Which volume per atom brings the pressure of Ga (fcc) to −2.4 GPa? We accept anything within 0.6 GPa. To find out, we run LDA in the unnamed code. The catch is that runs exist for 15.811, 16.499, 17.873, 18.562 and 19.248 Å³ and for nothing in between.

The first run is at 16.499 Å³. It gives 2.5 GPa.

Right now we are too high. From physics, a smaller volume means a higher pressure. So the next run should use 17.873 Å³. That run gives −2.7 GPa.

This meets the target −2.4 GPa within the tolerance. No more runs are needed.